This section describes a search for the biaxial strain in the (100) plane at which the calculated mean nearest-neighbour distance of GeO2 (rutile) equals 1.9317 Å within 0.0010 Å. All runs used PBE+D3(BJ) as implemented in VASP 6.6.1. Runs are available at 0, +0.8, +1.6 and +2.4 % and at no other settings.

The first run, at 0 %, gives 1.9068 Å.

The current value is too low. As stretching a crystal usually moves its atoms apart, the appropriate next setting is +0.8 %, and this yields 1.9148 Å.

From the last two runs, a linear estimate puts the target at approximately +2.49 %. At +2.4 %, the closest available setting, the value is 1.9318 Å.

With the target of 1.9317 Å now matched within the tolerance, the search ends after three runs.

For completeness, the calculations are collected in the following table in chronological order.

```
strain (%)  mean nearest-neighbour distance (Å)
0                                        1.9068
0.8                                      1.9148
2.4                                      1.9318
```